This section searches 14 crystals of space group Cm for an effective electron mass of 0.77 mₑ, with a tolerance of 0.03 mₑ. We compute the effective electron mass of one candidate after another with PBEsol in Quantum ESPRESSO.

The starting point is the minimum direct gap of each candidate, which earlier calculations supply as follows.

| candidate | minimum direct gap (eV) |
|---|---|
| YScAl4N6 | 2.725 |
| MgZrAl4N6 | 3.457 |
| YScIn4N6 | 1.507 |
| GaIn2B3N6 | 1.430 |
| ScAl2GaN4 | 3.236 |
| Zn2Cd3Se2S3 | 0.921 |
| Ga4InAs2P3 | 0.769 |
| AlGaSe3 | 0.944 |
| Zn5SeS4 | 1.799 |
| Y3AlGa2N6 | 1.919 |
| Al3B3P2N4 | 1.581 |
| HfSi3Ge2N8 | 1.532 |
| MgZn2Be2O5 | 2.319 |
| Ga2Se2S | 0.639 |

The choice of candidates draws on earlier results for crystals of space group Cm: within this group, a larger effective electron mass mostly accompanies a larger minimum direct gap.

For AlGaSe3, our first candidate, the calculation yields 0.17 mₑ. We are below the target and move to YScAl4N6, whose minimum direct gap of 2.725 eV is larger. This gives 0.76 mₑ. This crystal matches the target 0.77 mₑ and ends the search after two runs.